The aim is to find which of 16 crystals that contain silver has a mean nearest-neighbour distance of 2.920 Å, within 0.040 Å. The mean nearest-neighbour distance is calculated with vdW-DF3-opt1 in Quantum ESPRESSO 7.5, one candidate at a time.

For all candidates, the mean atomic mass is known in advance, as shown below.

```
candidate    structure  mean atomic mass (u)
AgAu2PSe4        I-42m                   106
Cu2AgPSe4        I-42m                    73
AlAgSe2          P-4m2                    73
Ag6SbAsO8          P23                    61
AgGaS2             R3m                    60
AgGaS2            P3m1                    60
Ag2AsPN4           I-4                    47
InCdAgSiSe4        I-4                    85
CdCuAgSiSe4        I-4                    78
Al2GaAg3Se6         C2                    77
LiAgB2O4           I-4                    25
Al7Ag            Fm-3m                    37
NiAgSn          I4/mmm                    95
Li2AgPSe4        I-42m                    59
Ag3SbO4          P-43n                    64
InAg5            P-62m                   109
```

The search is guided by a trend seen in earlier results for crystals that contain silver, where a higher mean atomic mass mostly comes with a larger mean nearest-neighbour distance. We begin with Ag3SbO4, for which the calculation gives 2.082 Å. To raise the value toward the target, we move to a higher mean atomic mass with InAg5, whose mean atomic mass is 109 u. Its result is 2.910 Å. Its result matches the target of 2.920 Å within the tolerance, so the search stops after two runs with this crystal.